This search goes through 8 crystals that contain fluorine to find one with a longitudinal speed of sound of 3.634 km/s within 0.070 km/s. Candidates are calculated one by one using vdW-DF-cx in SIESTA. For every candidate, the mean atomic mass is known beforehand and listed here.

```
candidate	mean atomic mass (u)
Ba2CuO2F (R-3m)	64.87
Cs2NaYF6 (Fm-3m)	49.17
Na4BrF3 (Pm-3m)	28.61
Na2BrF (P4/mmm)	36.22
NaF (rock salt)	20.99
Rb2NaYF6 (Fm-3m)	39.68
Na4Br3F (Pm-3m)	43.83
CaSiF6 (Fm-3m)	22.77
```

For crystals that contain fluorine, earlier results suggest that the mean atomic mass and the longitudinal speed of sound move in opposite directions: a higher mean atomic mass mostly means a lower longitudinal speed of sound. The choice of candidate follows this rule.

1. First we calculate Na2BrF and get 4.240 km/s.
2. That is too high, so we move to a crystal with a higher mean atomic mass: Na4Br3F, at 43.83 u. It gives 3.780 km/s.
3. Drawing a straight line through the last two points, we expect the target near a mean atomic mass of 46.25 u. We pick Cs2NaYF6 (49.17 u), the nearest remaining, and get 3.642 km/s.

Its value is close enough to 3.634 km/s, which makes it the crystal we wanted. The search took three runs.